**Minimum direct gap of crystals that contain silicon: selection of a candidate**

Which of 14 crystals that contain silicon has a minimum direct gap of 3.102 eV, within 0.200 eV? Candidates are calculated one at a time with r2SCAN in VASP 6.6.1. The table below lists the mean nearest-neighbour distance of each candidate, taken from earlier calculations.

| candidate | mean nearest-neighbour distance (Å) |
|---|---|
| TiSi (zinc blende) | 2.51 |
| Ti2SiGeO8 (Imm2) | 1.84 |
| Ag2HgSiTe3Se (Cm) | 2.53 |
| Si6Ge5Sn (P3m1) | 2.41 |
| Si3SnO8 (P-4m2) | 1.63 |
| SiSn (P6_3mc) | 2.60 |
| BeSiAs2 (I-42d) | 2.29 |
| In2Si2O7 (C2/m) | 1.72 |
| Si2SnO6 (C2/c) | 1.66 |
| SiGe (C2/m) | 2.38 |
| Li2TiSiO5 (P4/nmm) | 1.74 |
| SiGe4Sn (I-4m2) | 2.48 |
| Zr3Si2O10 (C2/m) | 1.82 |
| Si7Sn (P-4m2) | 2.39 |

The choice was guided by earlier results for crystals that contain silicon, in which a larger mean nearest-neighbour distance mostly comes with a smaller minimum direct gap.

For the first candidate, SiGe, the result is 0.668 eV.

The result is too low, so a crystal with a smaller mean nearest-neighbour distance is chosen next: Zr3Si2O10, with 1.82 Å. It gives 3.357 eV.

From the last two results, a linear estimate gives roughly 1.87 Å for the mean nearest-neighbour distance. The candidate left that comes nearest is Ti2SiGeO8 (1.84 Å). It gives 1.927 eV.

Based on the results and the rule used to guide the search, the crystal sought should have a mean nearest-neighbour distance between 1.82 Å and 1.84 Å. None of the remaining candidates falls within these limits, so the search was stopped. The nearest value came from Zr3Si2O10 (3.357 eV).